## Biaxial strain in the (010) plane as a control on the maximum atomic spin moment of CrNiPdPt (P2/m)

This search targets a maximum atomic spin moment of 2.87 μB, within 0.01 μB, for CrNiPdPt (P2/m). The variable is the biaxial strain in the (010) plane, and PBEsol calculations in VASP supply each value. We restrict the runs to -1.6, -0.8, 0, +0.8 and +1.6 %, and no intermediate settings are computed.

The search starts at 0 %, where the result is 2.81 μB. The value lies below the target. One run alone does not reveal the direction, so we try −1.6 % next and obtain 2.78 μB.

The step takes us away from the target, so the next run goes the opposite way, to +0.8 %, and yields 2.84 μB. A straight line through the last two runs reaches the target at about +2.00 %. The nearest available setting is +1.6 %, and it gives 2.86 μB. With this result inside the tolerance, the search concludes.